Here the strain along [0001] under uniaxial stress is varied until the density of WMoTeSe3 (P3m1) lies within 0.008 g/cm³ of 9.081 g/cm³. Every run uses PET-OMAD-S+D3(BJ) and the program UPET. The settings at which a run can be made are -2.4, -1.6, -0.8 and 0 %, and none besides.

Starting at 0 %, the result is 9.031 g/cm³. It is known that stretching a crystal usually lowers its density. With the present result too low, that points us towards -1.6 %, and the calculation there gives 9.139 g/cm³. Drawing a straight line through the two most recent results, we expect the target near -0.74 %. We therefore run at -0.8 %, the closest setting to hand, and obtain 9.085 g/cm³. We are within the tolerance, so the search is complete.